**Which of the crystals that contain titanium has the wanted density of states near the Fermi level?**

This example searches 10 crystals that contain titanium for a density of states near the Fermi level of 1.20 states/eV per atom, within 0.03 states/eV per atom. Using SIESTA with PBEsol, we calculate the candidates one by one. Earlier calculations already give the mean nearest-neighbour distance of each candidate, as listed in the table below.

```
candidate           mean nearest-neighbour distance (Å)
ZrTi2TaSi4 (Pm)                                  2.5043
TiCuSb (P6_3/mmc)                                2.6800
TiWCN (P2/m)                                     2.1147
TiZn3 (Cu3Au type)                               2.7162
TiPbS4 (Cmmm)                                    2.4346
TiTaW2 (Pmmm)                                    2.7441
SrTiGa2Pt2 (Imm2)                                2.6571
TiCu2 (P6/mmm)                                   2.4428
ZrTiSi4 (F222)                                   2.5914
TiCoSi3Ge (C2)                                   2.5275
```

The choice is guided by earlier results for crystals that contain titanium. In these, a larger mean nearest-neighbour distance mostly comes with a higher density of states near the Fermi level. For the first candidate, ZrTi2TaSi4, the density of states near the Fermi level is 0.45 states/eV per atom. That is too low, so the next candidate should have a larger mean nearest-neighbour distance: TiTaW2, at 2.7441 Å. It gives 1.21 states/eV per atom. With this result the search ends: this crystal is the one that was looked for.